### Finding the biaxial strain in the (111) plane that gives C (diamond) a desired volume per atom

The question here is at which biaxial strain in the (111) plane the volume per atom of C (diamond) reaches 5.480 Å³, within 0.020 Å³. Calculations with PET-OMat-S+D3(BJ) in UPET are used to answer it. Calculations are available only at the following settings: -1.5, -0.75, 0, +0.75 and +1.5 %.

Starting at −0.75 %, the result is 5.554 Å³. The value so far is too high. Since stretching a crystal usually gives it more volume, the next setting to try is −1.5 %, which gives 5.475 Å³. With that, the target is met within the tolerance, and the search ends.